We look for the biaxial strain in the (0001) plane that brings the mean nearest-neighbour distance of ZnCdTeSe (R3m) to 2.5466 Å, with a tolerance of 0.0010 Å, using PET-MAD-S 1.6 calculations in UPET. Calculations are possible at -1.6, -0.8, 0, +0.8 and +1.6 %, but not at any setting in between.

At +0.8 %, the first calculation gives 2.5633 Å. The value so far is too high. Since stretching a crystal usually moves its atoms apart, the next setting should be 0 %, which gives 2.5563 Å. From a straight line through the two most recent points, the target lies near -1.11 %. At -0.8 %, the nearest available setting, the result is 2.5493 Å. We are getting closer but have not yet reached the target. A run further on, at -1.6 %, gives 2.5422 Å. The target of 2.5466 Å lies between the results for -1.6 % and -0.8 %, which are neighbouring settings, but neither result falls within the tolerance. The closer of the two is -0.8 %, with 2.5493 Å. A straight line between the two results would reach the target at about -1.10 %.